The biaxial strain in the (001) plane at which the density of YAlO3 (Imma) reaches 5.473 g/cm³, within 0.020 g/cm³, is sought. It is determined by calculations with PBEsol in VASP. The available settings are restricted to -2, -1, 0, +1 and +2 %.

At 0 %, a value of 5.402 g/cm³ is obtained. The current value being too low, the next setting is taken on the side indicated by the fact that stretching a crystal usually lowers its density. At −2 %, 5.563 g/cm³ is found. On a straight line through the last two results the target lies near −0.9 %. This is approximated by −1 %, which gives 5.481 g/cm³. The run at −1 % gives 5.481 g/cm³, which satisfies the target. In all, three runs were required.

In the table below, each run is given in the order in which it was performed.

| strain (%) | density (g/cm³) |
|---|---|
| 0 | 5.402 |
| −2 | 5.563 |
| −1 | 5.481 |